Search for a target formation energy among crystals of space group P6_3/mmc

Which of 14 crystals of space group P6_3/mmc has a formation energy of −0.7201 eV/atom, to within 0.0300 eV/atom? The formation energy is obtained candidate by candidate from OFR2 calculations in VASP 6.6.1. The table below lists the mean nearest-neighbour distance of each candidate, taken from earlier calculations.

```
candidate  mean nearest-neighbour distance (Å)
Nb2Al3Pt                                2.6141
Hf2InN                                  2.4387
MgWN2                                   2.1307
V2InN                                   2.2225
MgVN2                                   2.0644
Zr2InN                                  2.4741
MgMoN2                                  2.1236
Nb2Al3Ni                                2.5565
AlAgO2                                  1.9628
Hf2InC                                  2.4711
Ti2InN                                  2.3061
BiTe                                    3.1014
Hf2PbC                                  2.4804
Hf2TlC                                  2.4745
```

In earlier work on crystals of space group P6_3/mmc, crystals with a larger mean nearest-neighbour distance were mostly found to have a higher formation energy. The search uses this tendency to select candidates. The initial calculation, for Hf2TlC, yields −0.7519 eV/atom. This is too low, so a crystal with a larger mean nearest-neighbour distance is taken next: Hf2PbC, whose mean nearest-neighbour distance is 2.4804 Å. It gives −0.7534 eV/atom. With Hf2PbC, the result moves away from the target, which shows that the mean nearest-neighbour distance is not all that counts. The search is continued. Since the result is too low, Nb2Al3Pt is chosen next for its larger mean nearest-neighbour distance (2.6141 Å). Its calculation yields −0.7131 eV/atom. The result matches the target of −0.7201 eV/atom within the tolerance, so this is the crystal that was looked for.